Determination of the strain along [110] under uniaxial stress at which MgS (rock salt) attains a prescribed longitudinal speed of sound

The task is to find the strain along [110] under uniaxial stress at which the longitudinal speed of sound of MgS (rock salt) reaches 7.43 km/s, within 0.02 km/s. This is answered by calculations with PBEsol in Quantum ESPRESSO 7.5. Runs are possible at -3, -1.5, 0, +1.5 and +3 %, and at no intermediate or other setting.

The first run, at 0 %, gives 7.50 km/s. The value is too high, but the direction in which to move is not yet known. A second run is therefore made at +3 %, giving 7.34 km/s. The straight line through the two most recent results meets the target at roughly +1.3 %. At +1.5 %, the nearest setting available, the result is 7.42 km/s. This result is acceptable within the tolerance, which ends the search.

The following table records each of the runs described above, in the order in which they were made.

```
strain (%)  longitudinal speed of sound (km/s)
0                                         7.50
3                                         7.34
1.5                                       7.42
```